The task was to find the biaxial strain in the (11-20) plane that brought the mean nearest-neighbour distance of MoP (WC type) to 2.4563 Å, within 0.0030 Å. Each run was an HSE06 calculation done in the unnamed code. We restricted ourselves to -2, -1, 0, +1 and +2 %, because no calculations could be carried out at any other setting.

We began with a run at 0 %, which gave 2.4356 Å. We were too low at this stage. Since stretching a crystal usually moves its atoms apart, we moved to +2 %, on the side that should correct this. That run gave 2.4554 Å. Since this was close enough to the target of 2.4563 Å, no further runs were needed.